Determination of the biaxial strain in the (001) plane that sets the density of ZrZn4As2P2 (P4/mmm)

This search looks for the biaxial strain in the (001) plane that gives ZrZn4As2P2 (P4/mmm) a density of 5.429 g/cm³, allowing 0.010 g/cm³. All runs are done in GPAW with PBEsol. For this search, runs are limited to -1, 0, +1 and +2 %.

A first calculation at +2 % gives 5.277 g/cm³. The current value is too low. Since stretching a crystal usually lowers its density, the next run moves to 0 %, which gives 5.425 g/cm³. The value is within the tolerance. The search ends.